## Search among crystals of space group C2 for a prescribed longitudinal speed of sound

The search concerns which of 11 crystals of space group C2 has a longitudinal speed of sound of 3.2 km/s to within 0.1 km/s. Candidates are evaluated one by one using r2SCAN in VASP. For every candidate, the mean atomic mass is already available and is listed below.

| candidate | mean atomic mass (u) |
|---|---|
| TiGe2O6 | 32.1 |
| Si2GeO6 | 25.0 |
| Mg2Ge2SbAs2P | 62.1 |
| Cd2Sn2AsP3 | 78.8 |
| Cd2Ge2AsP3 | 67.2 |
| LaYSi2O7 | 36.0 |
| Al3GaOs2 | 88.5 |
| Al2Ag2SO3 | 43.7 |
| In2Ag2Te3Se | 113.4 |
| Cd2Si2SbAs3 | 78.4 |
| In2Ag2TeSe3 | 101.2 |

The choice of candidates is guided by earlier results for crystals of space group C2, in which those with a higher mean atomic mass mostly show a lower longitudinal speed of sound. In2Ag2TeSe3 is calculated first and gives 3.4 km/s. A higher mean atomic mass is sought next because the value is too high, and In2Ag2Te3Se, with a mean atomic mass of 113.4 u, gives 3.3 km/s. The target of 3.2 km/s is thus met by this crystal, and no further candidates were examined.